**Setting the volume per atom of TiO2 (P6_422) through the choice of biaxial strain in the (0001) plane**

Calculations with PBEsol in Quantum ESPRESSO determine at which biaxial strain in the (0001) plane the volume per atom of TiO2 (P6_422) reaches 19.379 Å³ within 0.020 Å³. The accessible settings are limited to -3, -2, -1 and 0 %.

At 0 %, the first run yields 19.660 Å³.

The current value is too high, and stretching a crystal usually gives it more volume. Accordingly, −1 % is tried next and yields 19.526 Å³.

A straight line through the last two runs reaches the target at about −2.1 %. The nearest available setting, −2 %, gives 19.376 Å³.

The result matches the target of 19.379 Å³ within tolerance, and no further runs are needed.